# Search among crystals of space group R-3m for a target mean nearest-neighbour distance

Target: a mean nearest-neighbour distance of 2.17 Å, within 0.05 Å. Candidates: 13 crystals of space group R-3m. Each is calculated in turn with WC in SIESTA.

The following table gives each candidate with its mean atomic mass, known beforehand.

```
candidate  mean atomic mass (u)
ZrHgN2                     80.0
CaMn4O8                    29.8
NaSbSe2                    75.7
TaAl                      104.0
CdHgO2                     86.2
Bi                        209.0
RbLaO2                     64.1
LiAlO2                     16.5
CuAuTe2                   128.9
Hg2SeS                    128.1
KLaO2                      52.5
BaPbF6                     57.3
K4CdBi2                    98.1
```

Among crystals of space group R-3m, a higher mean atomic mass mostly goes with a larger mean nearest-neighbour distance. Earlier results show this. The search uses it as a guide.

The first candidate is TaAl. Its mean nearest-neighbour distance comes out as 2.87 Å.

Since the value is too high, LiAlO2 follows. Its mean atomic mass of 16.5 u is lower. The calculation gives 1.97 Å.

The target should lie near a mean atomic mass of 35.9 u, by a straight line through the last two results. CaMn4O8 has 29.8 u, the nearest value left. The calculation gives 1.95 Å.

The step to CaMn4O8 went the wrong way. The mean atomic mass is therefore not the only factor. Since the value is too low, BaPbF6 follows. Its mean atomic mass of 57.3 u is higher. The calculation gives 2.20 Å.

The condition is fulfilled by this crystal. No further candidates are examined.